### Finding the strain along [0001] under uniaxial stress that gives NbN (NiAs type) a chosen mean nearest-neighbour distance

At what strain along [0001] under uniaxial stress is the mean nearest-neighbour distance of NbN (NiAs type) equal to 2.2046 Å, within 0.0009 Å? PBEsol calculations in Quantum ESPRESSO give the answer. The search is limited to 0, +1, +2 and +3 %, as runs at other settings are not possible.

The search starts at 0 %, with a result of 2.1932 Å.

The current value is too low. It is known that stretching a crystal usually moves its atoms apart. This points to +2 %, and the run there gives 2.2052 Å.

This is within the tolerance of the target, so the search ends.